To identify, among 16 films that contain selenium, a crystal with an ionisation energy of 4.72 eV to within 0.06 eV, PBE calculations in GPAW are carried out for one candidate after another.

The table below lists the mean nearest-neighbour distance of each candidate, taken from calculations carried out previously.

| candidate | crystal structure | film | mean nearest-neighbour distance (Å) |
|---|---|---|---|
| HgSe(10-10) | P3_221 | 4.9 Å | 2.6585 |
| GaTlTeSe(100) | P4/mbm | 8.5 Å | 2.7173 |
| Mg2GeSe3(11-20) | P-3m1 | 7.9 Å | 2.5801 |
| Zn2CdSe2S(010) | Cm | 8.1 Å | 2.3941 |
| Cs2Rb2Se3S3(010) | Cm | 8.0 Å | 2.7102 |
| SrMgTeSe(11-20) | R3m | 4.3 Å | 2.7105 |
| TlBiSeS(100) | C2/m | 7.5 Å | 2.9321 |
| ZnCdSe2(11-20) | R3m | 6.3 Å | 2.4865 |
| ZnCd2Se3(100) | I-4m2 | 8.5 Å | 2.5373 |
| ZnSe2(110) | Pa-3 | 6.7 Å | 2.4566 |
| Li2Ga2TeSe3(11-20) | – | 8 Å, Te at the surface | 2.4286 |
| ZnSe(110) | zinc blende | 6.0 Å | 2.4299 |
| Zn2CdSeS2(100) | Imm2 | 4.0 Å | 2.3231 |
| BaSeS(010) | Cc | 4.9 Å | 2.5231 |
| Na3PSe4(100) | P-42_1c | 7.4 Å | 2.4957 |
| Pb3Te2Se(11-20) | P-3m1 | 4.6 Å | 2.9534 |

Which candidate to try is decided with reference to films that contain selenium, for which earlier work shows that a larger mean nearest-neighbour distance is mostly accompanied by a lower ionisation energy. We begin with GaTlTeSe(100), which gives 5.47 eV. Being too high, the result points towards a larger mean nearest-neighbour distance. The choice falls on Pb3Te2Se(11-20) (2.9534 Å), which gives 4.77 eV. This crystal therefore meets the requirement, and the search is complete.